For HfSi (Pnma), the biaxial strain in the (001) plane giving a volume per atom of 16.433 Å³ (within 0.040 Å³) is determined by a series of PET-MAD-S 1.6 runs in UPET. No settings other than -3, -2, -1 and 0 % were considered in the runs.

At 0 %, the first run yields 16.934 Å³. It is known that stretching a crystal usually gives it more volume. As the current value is too high, -2 % is run next and gives 16.425 Å³. This is within the tolerance, and the search is ended. An interpolation between the runs gives about -1.97 % as the setting for exactly 16.433 Å³.